Which of 9 crystals that contain aluminium has a band gap of 6.12 eV, to within 0.08 eV? We calculate the band gap for one candidate at a time, using BLYP+D3(BJ) in SIESTA. Before these calculations, the crystal structures were relaxed with a different method, PBEsol.

For every candidate we already know the mean atomic mass, as shown in the following table.

```
candidate          mean atomic mass (u)
AlGaO3 (Cm)                        28.9
Al5Sb2As2P (Cm)                    55.9
Al2O3 (R-3)                        20.4
Al5Sb3As2 (Imm2)                   65.0
Al2GaP3 (Imm2)                     36.1
Al5As2P3 (Imm2)                    37.8
Al10Sb5As4P (P1)                   60.5
AlInCu2O4 (P-6m2)                  41.6
Al5SbAs2P2 (P1)                    46.8
```

Earlier results for crystals that contain aluminium show that those with a higher mean atomic mass mostly have a smaller band gap. We use this to guide our choice.

We start with Al5As2P3, whose band gap comes out as 1.68 eV.

Since the value is too low, we look for a lower mean atomic mass. Al2O3 has 20.4 u, and its result is 6.15 eV.

This lies within the tolerance, so we have found our crystal after two runs.